Screening crystals that contain tin for a target minimum direct gap

This memo tracks a search over 9 crystals that contain tin. Target minimum direct gap: 1.56 eV, within 0.09 eV. Runs use PBE in FLEUR, one crystal at a time. The crystal structures were relaxed beforehand with PBEsol.

Candidates and their known mean atomic mass:

```
candidate            structure  mean atomic mass (u)
CaSnS2                    R-3m                 55.73
Ge2SnSe3                    Cm                 83.48
ZrPdSn            half-Heusler                105.45
SnPb3Te4                  Cmmm                156.34
Ge4Sn3Te3Se4               R3m                 96.10
ZrSnPb2O6                Fm-3m                 72.03
SnS                       Pnma                 75.38
HfSnO3        cubic perovskite                 69.04
Sr2ZrSnO6               P4/mmm                 48.12
```

Earlier results on crystals that contain tin are used here. In that group, the minimum direct gap is mostly smaller where the mean atomic mass is higher.

First candidate: Ge2SnSe3. Its minimum direct gap is 0.25 eV. Too low. Next is a crystal with a lower mean atomic mass: Sr2ZrSnO6, at 48.12 u. It gives 3.91 eV. Linear estimate from the last two results: mean atomic mass near 70.82 u. Closest remaining candidate: ZrSnPb2O6, at 72.03 u. Result: 2.59 eV. Too high. We choose SnS, with a higher mean atomic mass of 75.38 u. It gives 0.85 eV. Search closed. Based on the results so far and the search rule, the target crystal should have a mean atomic mass between 72.03 u and 75.38 u. No untried candidate falls in that range. The closest result was that of SnS, at 0.85 eV.